Which of 11 crystals with the spinel structure has a minimum direct gap of 0.424 eV, within 0.100 eV? The minimum direct gap is calculated with PBE in GPAW, one candidate at a time. Each candidate is listed with its mean atomic mass, which is known beforehand.

```
candidate  mean atomic mass (u)
Mg2SnO4                    33.0
ZnAl2S4                    35.4
Na2WO4                     42.0
Cd2SnO4                    58.2
ZnAl2O4                    26.2
Na2WS4                     51.2
ZnIn2S4                    60.5
Na2WSe4                    78.0
Lu2MgSe4                   98.6
CaY2S4                     49.4
Lu2HgS4                    97.0
```

For crystals with the spinel structure, a smaller minimum direct gap has mostly been found together with a higher mean atomic mass in earlier results, and candidates are chosen on this basis.

The first candidate is ZnAl2S4, and its minimum direct gap comes out as 2.510 eV.

Since the result is too high, a higher mean atomic mass is required. The candidate Na2WSe4 (78.0 u) gives 1.262 eV.

The value exceeds the target. Next, Lu2HgS4 is chosen for its higher mean atomic mass (97.0 u), and 0.360 eV is obtained.

This is the crystal that was sought, and the search ends after three runs.